**Finding the right biaxial strain in the (001) plane for the mean nearest-neighbour distance of LaInO3 (Pnma)**

We looked for the biaxial strain in the (001) plane that brings the mean nearest-neighbour distance of LaInO3 (Pnma) to 2.2091 Å, with a tolerance of 0.0010 Å, using r2SCAN in VASP. The calculations could be done at -1.2, 0, +1.2 and +2.4 % only.

At 0 %, the result is 2.2116 Å.
Since stretching a crystal usually moves its atoms apart and our value was too high, it made sense to try −1.2 % next. That run gave 2.2068 Å.
Neither −1.2 % nor 0 % gets within the tolerance of the target, even though 2.2091 Å lies between their results and no setting lies between them. The best we have is −1.2 % at 2.2068 Å. Interpolating linearly gives an estimate of about −0.6 %.